Screening crystals of space group P3m1 for a target band gap

Among 13 crystals of space group P3m1, one with a band gap of 0.972 eV (within 0.090 eV) is sought. Candidates are calculated one after the other with GLLB-SC in GPAW. The crystal structures had been relaxed beforehand with PBEsol, a different method from the one used here. The mean atomic mass is already known for every candidate and is listed below.

```
candidate	mean atomic mass (u)
Ga3AsP2	58
ScCuS2	43
Sc2InN3	41
Zn2SnS3	58
Mg2Cd4SeS5	61
Al2Ga3InN6	38
AlIn2As3	80
Cd4TeSe3	102
Cd2HgSeS2	95
ZnHgPbS3	95
MgZn5S6	45
MgBeHg2S4	70
Cd2PI	96
```

Since earlier results for crystals of space group P3m1 show that a smaller band gap is mostly found together with a higher mean atomic mass, the candidates were chosen accordingly.

A first calculation for MgBeHg2S4 yields 1.080 eV. The value is too high. A candidate with a higher mean atomic mass, Cd2HgSeS2 at 95 u, was calculated next and yields 0.941 eV. Cd2HgSeS2 meets the target with 0.941 eV, after two runs.